Lattice parameter b of Hf4CN2 (Cmme) as a function of pressure

To locate the pressure that brings the lattice parameter b of Hf4CN2 (Cmme) to 9.0567 Å (tolerance 0.0060 Å), we carried out a series of PBEsol calculations with VASP 6.6.1. Calculations are available only at the following settings: 0, 2.5, 5 and 10 GPa.

An initial calculation at 0 GPa yields 9.0935 Å. It is known that pressure usually shortens the lattice parameters. As the value so far was too high, the search moved to 2.5 GPa, where the result was 9.0607 Å. This agrees with the target of 9.0567 Å within the tolerance, and the search ends after two runs.